To establish the strain along [111] under uniaxial stress at which the volume per atom of Si3As4 (P-43m) equaled 20.84 Å³ to within 0.03 Å³, a series of PBEsol calculations was run in GPAW 26.7.0. Only the settings -4.5, -3, -1.5 and 0 % were available for the calculations.

We started at -4.5 % and obtained 20.66 Å³. The next step followed from the fact that stretching a crystal usually gives it more volume. Given that the value so far was too low, -3 % was evaluated and produced 20.82 Å³. This met the target of 20.84 Å³ within the tolerance, completing the search after two runs.